Goal: find the pressure at which the mean nearest-neighbour distance of Cs2TeCl6 (Fm-3m) reaches 2.7501 Å, within 0.0030 Å. Calculations with PBEsol in VASP answer this. Runs are possible only at 0, 1, 2 and 3 GPa.

The first run, at 3 GPa, gives 2.7415 Å.

Current result too low, and pressure usually brings the atoms closer together, so the search moves to 2 GPa. Result: 2.7563 Å.

The target of 2.7501 Å is bracketed by 2 GPa and 3 GPa, adjacent settings whose results both fall outside the tolerance. The nearer one is 2 GPa (2.7563 Å). By straight-line interpolation the target would be reached at about 2.4 GPa.